Which of the 12 crystals of space group P3m1 that contain nitrogen has an elastic constant C11 of 226.77 GPa, to within 20.00 GPa? The elastic constant C11 is calculated for one candidate at a time with PET-OMAD-S in UPET. The formation energy of each candidate is known from earlier calculations and is listed below.

```
candidate	formation energy (eV/atom)
Al3AsPN	-0.4954
Al3GaPN3	-0.8394
Hf2NbCN2	-1.4974
AlB5N6	-1.1647
ScAl2GaN4	-1.2825
B2PN	-0.3533
AlB2N3	-1.0842
TaW2MoN4	-0.3920
ScInAsN	-0.6219
Al3Ga5As5N3	-0.2573
Nb2MoCN2	-0.7328
AlGa3In2N6	-0.4834
```

The search draws on a trend seen in earlier results for crystals of space group P3m1 that contain nitrogen, where a higher formation energy mostly comes with a lower elastic constant C11.

1. The search starts with ScInAsN. Its elastic constant C11 comes out at 120.65 GPa.
2. The last result is short of the target, so the search moves to Al3GaPN3, which has a lower formation energy (-0.8394 eV/atom). It returns 233.00 GPa.

The value is close enough to 226.77 GPa, so this is the crystal required.